At which isotropic strain does KF (rock salt) reach a shortest interatomic distance of 2.731 Å, within 0.005 Å? We settle this with PBEsol calculations done in the unnamed code. The available settings are -3, -2.5, -2, -1.5, -1, -0.5, 0, +0.5, +1, +1.5, +2, +2.5 and +3 %, and any answer must come from this list.

The search begins at 0 %, with a result of 2.653 Å. Our current value was too low. Physics helps here: stretching the lattice lengthens the bonds. That fixes the side of the next setting, +3 %, and the run there gave 2.733 Å. The value is within the tolerance, and we stopped the search at this point, after two runs in total. For exactly 2.731 Å, interpolation between the runs gives a setting of about +2.925 %.